Which biaxial strain in the (11-20) plane gives HfZn2SnO6 (R3) a band gap of 2.70 eV, to within 0.01 eV? This is determined by calculations with PBEsol in Quantum ESPRESSO. Runs are possible at -0.8, 0, +0.8 and +1.6 % only.

The search begins at 0 %, which gives 2.67 eV. This is below the target. One run does not show which way to go, so a second run is made at +1.6 %. It gives 2.51 eV. That moved away from the target. The next run is on the other side, at −0.8 %, and gives 2.70 eV. This is within the tolerance, and the search ends after three runs.